Using PBE in VASP 6.6.1, we calculate the basal-plane product of resistivity and mean free path of 10 crystals that contain copper one at a time until one comes to 8.739 ×10⁻¹⁶ Ω m², within 0.200 ×10⁻¹⁶ Ω m². For each candidate, the volume per atom is available from previous calculations and is listed below.

| candidate | volume per atom (Å³) |
|---|---|
| Sc3Cu2Ru (P-3m1) | 17.06 |
| Al4CuRh (I422) | 15.30 |
| Co2Cu (CdI2 type) | 11.25 |
| AlCoCu2 (R3m) | 12.38 |
| Ga2Cu (CdI2 type) | 15.66 |
| Ni3Cu (I4/mmm) | 11.12 |
| Al2Ni2CuPt (P4mm) | 12.71 |
| Cu2SnBi (P-6m2) | 20.77 |
| LaAl3Cu (I4mm) | 19.80 |
| InCu2Sb (P-6m2) | 19.39 |

Previous results for crystals that contain copper point to a simple trend, in which those with a larger volume per atom mostly also have a larger basal-plane product of resistivity and mean free path. The choice of candidates follows this trend.

InCu2Sb goes first, with a basal-plane product of resistivity and mean free path of 9.889 ×10⁻¹⁶ Ω m². The result is above the target, so we pick a crystal with a smaller volume per atom. Sc3Cu2Ru, at 17.06 Å³, gives 10.874 ×10⁻¹⁶ Ω m². For Sc3Cu2Ru the result moved the wrong way, against the rule of thumb, which shows that the volume per atom does not settle everything. The search continues. To bring the result down, we choose Al4CuRh, whose volume per atom is smaller at 15.30 Å³. The calculation gives 8.828 ×10⁻¹⁶ Ω m². So this is the crystal in question, and no further candidates need to be checked.